The task: find the pressure at which TaNbO5 (I4mm) has a lattice parameter c of 9.55 Å, within 0.02 Å. We calculate with PBEsol in CP2K. The answer has to come from a fixed set of settings, because runs are possible only at 0, 2, 4, 6 and 8 GPa.

We begin at 4 GPa, which gives 9.38 Å. So far the result is too low. We know that pressure usually shortens the lattice parameters. This points us to 2 GPa, and the run there gives 9.47 Å. If we draw a straight line through the last two results, it hits the target near 0.2 GPa. At 0 GPa, the nearest setting, we obtain 9.56 Å. That value lies close enough to the target, 9.55 Å, and we stop after three runs.

All runs from the steps above appear below, listed in the order we made them.

| pressure (GPa) | c (Å) |
|---|---|
| 4 | 9.38 |
| 2 | 9.47 |
| 0 | 9.56 |